# Biaxial strain in the (100) plane as a means of setting the density of Ca2ZnGe3H2 (Pm)

For Ca2ZnGe3H2 (Pm), the biaxial strain in the (100) plane is sought that yields a density of 4.160 g/cm³, with a tolerance of 0.007 g/cm³. Answers are obtained from PBE calculations carried out with GPAW. In the present work, only the settings -0.8, 0, +0.8 and +1.6 % were accessible to calculation.

At 0 %, the first result is 4.245 g/cm³. The value obtained so far is too high. Since stretching a crystal usually lowers its density, the next run used +0.8 %, which gave 4.200 g/cm³. The straight line through the preceding two runs meets the target at roughly +1.51 %. At the nearest available setting, +1.6 %, the result is 4.157 g/cm³. This value lies within the tolerance, and the search therefore ends after three runs.